Which biaxial strain in the (010) plane gives the wanted mean nearest-neighbour distance for ZrTiN2 (C2)

I look for the biaxial strain in the (010) plane that gives ZrTiN2 (C2) a mean nearest-neighbour distance of 2.153 Å, within 0.003 Å. Method: PET-MAD-S 1.6, run in UPET. My choice is limited to -4.5, -3, -1.5 and 0 %.

I begin with 0 % and get 2.166 Å. Current result: too high. Because stretching a crystal usually moves its atoms apart, the next setting is −1.5 %. It gives 2.152 Å.

This is close enough to 2.153 Å. The search ends after two runs. By interpolation, I estimate 2.153 Å at about −1.39 %.